At which biaxial strain in the (001) plane does the maximum zone-centre phonon frequency without LO shift of Ag4Br3Cl (Pm-3m) come to 127.22 cm⁻¹, within 1.00 cm⁻¹? This is answered with calculations in CP2K, using PBE. The only settings that can be computed are -2.4, -1.6, -0.8 and 0 %.

We begin with a run at 0 %. This gives 121.36 cm⁻¹. The first run was made at a setting at one end of the range, and its value was too low, so only settings on one side remain. The next run therefore uses -0.8 %, which gives 127.38 cm⁻¹.

The result falls inside the tolerance. The search is complete. Between the runs, the value would be exactly 127.22 cm⁻¹ at about -0.779 %, by interpolation.